### Which of the crystals that contain niobium comes closest to a target bulk modulus?

The task is to find, among 14 crystals that contain niobium, one whose bulk modulus is 90 GPa to within 8 GPa. Each candidate is calculated in turn with MACE-MPA-0 in MACE. We start from known values. The volume per atom of each candidate has been calculated before, and the table shows the results.

```
candidate    structure  volume per atom (Å³)
SrLi2TaNbO7     P4/nmm                 12.41
NbBiO4            Cmmm                 14.70
Nb6CoCu           Pm-3                 16.52
Nb3W2Mo           P3m1                 16.95
Nb2WCN2          P-6m2                 10.74
ZrNb2WN4            Cm                 11.13
Ti2TaNbO8         Immm                 11.49
Hf2NbCr2N5         R3m                 10.38
NbAlCO            P3m1                 12.60
TaNb2MoP4        P-6m2                 15.17
Nb3C2             Pnma                 12.53
HfNb3S8           Cmmm                 21.02
NbN          rock salt                 11.02
HfTaNb2N4         R-3m                 11.19
```

For crystals that contain niobium, earlier results suggest that the bulk modulus tends to be lower when the volume per atom is larger. We let this guide the search.

A calculation for Hf2NbCr2N5 comes first and yields 242 GPa. The result is above the target. The next candidate should have a larger volume per atom, so we take Nb6CoCu (16.52 Å³) and obtain 176 GPa. We are above the target, so we move to HfNb3S8, with a larger volume per atom of 21.02 Å³. Its result is 90 GPa. This crystal meets the requirement, and we stop here after three runs.